# Choice of pressure for a target mean nearest-neighbour distance of Sc3InN4 (Pm-3m)

Runs with LDA in VASP determine at which pressure the mean nearest-neighbour distance of Sc3InN4 (Pm-3m) comes to 2.2272 Å, within 0.0030 Å. Only the settings 0, 5, 10, 15 and 20 GPa are accessible to the calculations.

A first run at 10 GPa gives 2.2124 Å.

As the value is too low and pressure usually brings the atoms closer together, the next run uses 0 GPa. The result is 2.2435 Å.

A straight line through the two latest results meets the target near 5.2 GPa, so 5 GPa is run next. It gives 2.2272 Å.

At 5 GPa, with 2.2272 Å, the target is met. In total, three runs were needed.